We want the maximum zone-centre phonon frequency without LO shift of CsPH2O4 (P2_1) to come to 2834.7 cm⁻¹, give or take 7.0 cm⁻¹, and we look for the biaxial strain in the (001) plane that does this. Each run is an r2SCAN calculation in the unnamed plane-wave code. Only -2.4, -1.6, -0.8 and 0 % can be chosen as settings for a run.

Our first calculation is at −2.4 %. It gives 2816.6 cm⁻¹.

With the first run at one end of the range giving too low a value, the search can only continue toward the other end. The next step is −1.6 %, which yields 2853.7 cm⁻¹. Neither −2.4 % nor −1.6 % comes within the tolerance, although the target of 2834.7 cm⁻¹ lies between their results. The closest is −2.4 %, with 2816.6 cm⁻¹. A straight line between the two results reaches 2834.7 cm⁻¹ at about −2.01 %.